### Identifying a crystal of suitable electronic permittivity among crystals of space group I4/mmm

To find an electronic permittivity of 2.2 within 0.1 among 12 crystals of space group I4/mmm, the candidates are calculated one by one with PBE in VASP.

For each candidate, the minimum direct gap is known from earlier calculations and is given below.

| candidate | minimum direct gap (eV) |
|---|---|
| Cd2SiO4 | 1.691 |
| CsRb3H2Br2 | 3.005 |
| Ba2TiO4 | 1.963 |
| CaC2 | 2.389 |
| Cs2InAuBr6 | 1.441 |
| Cd3Br4F2 | 1.693 |
| Zr2N2O | 1.918 |
| SrCa2F6 | 7.027 |
| Zn2SiO4 | 2.177 |
| Ta2O5 | 1.662 |
| Ba2HfO4 | 3.638 |
| Cs2RbI3 | 3.801 |

For crystals of space group I4/mmm, earlier results indicate that the minimum direct gap and the electronic permittivity mostly move in opposite directions: a larger minimum direct gap tends to accompany a smaller value of electronic permittivity. The choice of candidates follows this. The search starts with CsRb3H2Br2, whose electronic permittivity comes out as 2.6. To bring the value down, the next candidate is Ba2HfO4, with a larger minimum direct gap of 3.638 eV. Its result is 4.4. The calculation for Ba2HfO4 did not bring the result closer to the target, which shows that factors other than the minimum direct gap play a part. The search goes on. Because the result is too high, SrCa2F6 is calculated next. Its minimum direct gap of 7.027 eV is larger, and it yields 2.2. This crystal fulfils the condition, which concludes the search.